The goal is a density of 4.925 g/cm³ for MoH3F3 (R3m), within 0.020 g/cm³, by adjusting the pressure. The runs below were done with HSE06+D3 in VASP. Only the following settings can be run: 0, 4, 8 and 12 GPa.

The first calculation is at 0 GPa and yields 4.465 g/cm³. Here it helps to recall that pressure raises the density. The value is currently too low, so the next run uses 8 GPa and gives 4.799 g/cm³. A linear estimate based on the last two runs suggests 11.0 GPa. The closest setting is 12 GPa, and the calculation there gives 4.934 g/cm³. That is within tolerance of the target, so the search stops here.

Here are all the runs described above, in the order they were made:

| pressure (GPa) | density (g/cm³) |
|---|---|
| 0 | 4.465 |
| 8 | 4.799 |
| 12 | 4.934 |